# Density of states near the Fermi level of Mo (bcc) as a function of share of Mo replaced by Ti

A target density of states near the Fermi level of 0.56 states/eV per atom, with a tolerance of 0.08 states/eV per atom, is set for Mo (bcc). The required share of Mo replaced by Ti is located by calculations with r2SCAN in VASP. The available settings are limited to 0, 25, 50 and 100 %.

The first run, at 25 %, gives 0.80 states/eV per atom. The value lies above the target. To establish the direction, a further run is made at 50 %, which gives 1.50 states/eV per atom. The search is reversed after a step in the wrong direction, and 0 % is calculated next, giving 0.58 states/eV per atom. The target of 0.56 states/eV per atom is thereby met within the tolerance. No further runs are needed.